For MgO (rock salt), the aim is a density of 3.43 g/cm³, within 0.01 g/cm³. The biaxial strain in the (111) plane is varied, and each setting is calculated with PET-OMat-S in UPET. The accessible settings are limited to -1.6, -0.8, 0, +0.8 and +1.6 %.

The initial run is made at 0 % and gives 3.47 g/cm³.

So far the value is too high. The relevant fact is that stretching a crystal usually lowers its density. Accordingly, +0.8 % is tried next. Its result is 3.43 g/cm³.

This result is within the tolerance. No further run is needed.